Selecting from crystals that contain oxygen by target elastic constant C13

Calculations with SevenNet-l3i5 in SevenNet are run on one candidate at a time to find which of 11 crystals that contain oxygen has an elastic constant C13 of 114 GPa, within 4 GPa. Below is the volume per atom of each candidate, taken from earlier calculations.

| candidate | structure | volume per atom (Å³) |
|---|---|---|
| SnO2 | P3_221 | 18.0 |
| YScAlBiO6 | R3 | 12.8 |
| BaSr2Hf3O9 | P4/mmm | 14.4 |
| MgScGa3CdO8 | R3m | 11.8 |
| LuAlIn2O6 | R3 | 12.0 |
| GeSnO4 | P-42_1m | 11.2 |
| NaCuRe2O8 | I-4 | 15.4 |
| ScGaO3 | P6_3cm | 11.2 |
| CuO | P6_3mc | 11.7 |
| TiO2 | P6_222 | 20.2 |
| LaScTa2O8 | I-4 | 12.8 |

For crystals that contain oxygen, earlier data link a larger volume per atom to a lower elastic constant C13 in most cases, and this steers the selection. First comes TiO2. Its elastic constant C13 is 60 GPa. That is too low. The next candidate has a smaller volume per atom: NaCuRe2O8 (15.4 Å³), which gives 39 GPa. NaCuRe2O8 runs against the expected trend and moves away from the target. Other factors besides the volume per atom play a part. The search continues. As the value is below the target, GeSnO4 is chosen next for its smaller volume per atom of 11.2 Å³. It yields 140 GPa. The straight line through the two latest results meets the target at a volume per atom near 12.3 Å³. The next candidate, LuAlIn2O6 (12.0 Å³), returns 98 GPa. Drawing a straight line through the last two points gives a volume per atom of roughly 11.7 Å³. Nearest among the rest is CuO (11.7 Å³), yielding 112 GPa. The result for CuO, 112 GPa, meets the target of 114 GPa.